### Finding the share of S replaced by Se that gives Cu3AsS4 (P-43m) a target mean nearest-neighbour distance

Calculations with PET-OMat-S in UPET 0.3.1 are used to find out at which share of S replaced by Se the mean nearest-neighbour distance of Cu3AsS4 (P-43m) equals 2.2935 Å, to within 0.0060 Å. Runs are available only at the following settings: 0, 25, 50, 75 and 100 %.

Starting at 50 %, the calculation returns 2.3225 Å. The result lies above the target. With only one run, the direction is not yet known, so the next run is placed at 100 %. It gives 2.4158 Å. A straight line through the last two runs reaches the target at about 34 %. The nearest available setting is 25 %, which gives 2.3070 Å. The last step helped without going far enough, so the search goes on to 0 %. There the result is 2.2923 Å. The search is complete after four runs, because this value is within the tolerance. From an interpolation between the calculated runs, the value of exactly 2.2935 Å corresponds to about 2.0 %.